For Sn2TeSe (R-3m), we seek the pressure that brings the minimum optical phonon frequency to 82 cm⁻¹, allowing a deviation of 3 cm⁻¹. The values come from VASP calculations with PBEsol. Calculations are available at 0, 1.5, 3 and 6 GPa and at no other settings.

We begin at 0 GPa, where the calculation yields 33 cm⁻¹. The first run was placed at one end of the range of settings, and its result came out too low. Only settings on one side are left to try, so the search moves to 1.5 GPa, which gives 52 cm⁻¹. A straight line through the last two runs reaches the target at about 3.9 GPa. The nearest available setting is 3 GPa, which gives 65 cm⁻¹. Fitting a straight line to the last two runs gives an estimate of about 5.0 GPa for the target. With 6 GPa as the nearest available setting, the result is 84 cm⁻¹. The target of 82 cm⁻¹ is thereby met within the tolerance, after four runs in all.